At which biaxial strain in the (001) plane does the volume per atom of TaWMo2P4 (Amm2) come to 14.83 Å³, to within 0.03 Å³? This is answered here by PBEsol calculations using VASP 6.6.1. The available settings are restricted to -1, 0, +1 and +2 %.

A first calculation is made at 0 %, with the result 14.51 Å³. So far the value is too low. It is known that stretching a crystal usually gives it more volume, and the search is therefore moved to +1 %, where 14.67 Å³ results. A linear estimate from the last two results places the target near +2.0 %. The closest setting available is +2 %, which yields 14.85 Å³. The run at +2 % gives 14.85 Å³, which satisfies the target. In all, three runs were required.

A complete record of the runs, arranged in the order of execution, is given in the table below.

```
strain (%),volume per atom (Å³)
0,14.51
1,14.67
2,14.85
```